### Tuning the mean nearest-neighbour distance of TiTaSiGe (Pmm2) by biaxial strain in the (010) plane

For TiTaSiGe (Pmm2), the biaxial strain in the (010) plane is sought that gives a mean nearest-neighbour distance of 2.6034 Å to within 0.0010 Å. Each setting is evaluated with PET-OMAD-S in UPET. Because the runs were restricted to -1.6, -0.8, 0, +0.8 and +1.6 %, intermediate settings are not considered here.

Starting at +1.6 %, the calculation returns 2.6014 Å. Because the opening run at the extreme end of the range already produced a value below the target, the search could move in one direction only. At +0.8 % the result was 2.6040 Å. Since the target of 2.6034 Å is met within the tolerance, the search stops here. Between the runs, interpolation gives about +0.985 % as the setting for exactly 2.6034 Å.